# Tuning the static permittivity of Si3GeO8 (Immm) by biaxial strain in the (001) plane

Calculations with PBEsol in VASP were used to determine the biaxial strain in the (001) plane for which Si3GeO8 (Immm) reaches a static permittivity of 11.9, within 0.1. The available runs are restricted to -1.5, -0.75, 0, +0.75 and +1.5 %, and intermediate settings were not computed.

We started at -0.75 %, which gives 11.5. That falls short of the target. To learn which way to move, we ran a second calculation at +0.75 %, with a result of 11.9. That is close enough to the target, 11.9, and the search stops here after two runs.